SnO2 (rutile): choosing the biaxial strain in the (100) plane to reach a target band gap

This section describes a search: at which biaxial strain in the (100) plane does the band gap of SnO2 (rutile) come to 1.59 eV, within 0.01 eV? The calculations were done with SCAN, using GPAW 26.7.0. All structures used here were first relaxed with r2SCAN. The choice is limited to -0.75, 0, +0.75 and +1.5 %. Runs at other settings are not possible.

We start at -0.75 % and obtain 1.77 eV. Because the first run already sat at the end of the range and came out too high, every remaining setting lies on one side of it. We therefore continued with +0.75 % and obtained 1.59 eV. With this result inside the tolerance, the search is complete. It took two runs in total.